Sheets that contain zirconium screened for band gap

Which of 11 sheets that contain zirconium has a band gap of 0.4 eV within 0.1 eV? Candidates are calculated one after the other with WC in SIESTA. Values of mean nearest-neighbour distance for each candidate, from earlier calculations, are listed below.

\begin{tabular}{lr}
\hline
candidate & mean nearest-neighbour distance (Å) \\
\hline
ZrHfSn2Te8 & 2.90 \\
ZrHfTe2Se2 & 2.73 \\
ZrHfSn2S8 & 2.54 \\
ZrHfSe2S2 & 2.58 \\
ZrSn3S8 & 2.58 \\
ZrHf2S6 & 2.54 \\
Zr2TeSe2S & 2.65 \\
ZrTiSnS6 & 2.47 \\
ZrHfSn2Se8 & 2.68 \\
ZrSnSe4 & 2.71 \\
ZrHf2Se3S3 & 2.58 \\
\hline
\end{tabular}

For sheets that contain zirconium, earlier results indicate that a larger mean nearest-neighbour distance mostly goes with a smaller band gap. The next candidate is chosen on this basis.

Starting with ZrHfTe2Se2, the result is 0.0 eV.

Below target. Next is Zr2TeSe2S, with a smaller mean nearest-neighbour distance (2.65 Å). Result: 0.0 eV.

Too low. Moving to a smaller mean nearest-neighbour distance, the next run is ZrHfSn2S8 (mean nearest-neighbour distance 2.54 Å), with a result of 1.2 eV.

Too high. Moving to a larger mean nearest-neighbour distance, the next run is ZrHfSe2S2 (mean nearest-neighbour distance 2.58 Å), with a result of 0.4 eV.

This meets the target of 0.4 eV, so the search ends with this crystal after four runs.